Which of the elemental crystals has the wanted linear thermal expansion coefficient at 300 K

Out of 11 elemental crystals, we want the one with a linear thermal expansion coefficient at 300 K of 13.30 ×10⁻⁶/K, within 0.60 ×10⁻⁶/K. Calculations use LDA in VASP and treat one candidate at a time.

Earlier calculations give the Debye temperature of each candidate, as listed in the table below.

```
candidate  elastic Debye temperature (K)
Mn (fcc)                             622
Pb (hcp)                             119
Tc (fcc)                             499
Y (fcc)                              249
Rh (fcc)                             527
Pb (fcc)                             117
Au (fcc)                             150
Ag (fcc)                             246
Ru (hcp)                             582
Cu (fcc)                             385
Y (hcp)                              242
```

In earlier work on elemental crystals, crystals with a higher Debye temperature mostly had a smaller linear thermal expansion coefficient at 300 K. We rely on this trend, within elemental crystals, to pick the next candidate.

Our first candidate, Pb (fcc), gives 22.01 ×10⁻⁶/K. That is too high, so the next candidate has a higher Debye temperature: Cu, with 385 K. It gives 13.23 ×10⁻⁶/K. The search ends here, since this is the crystal we wanted.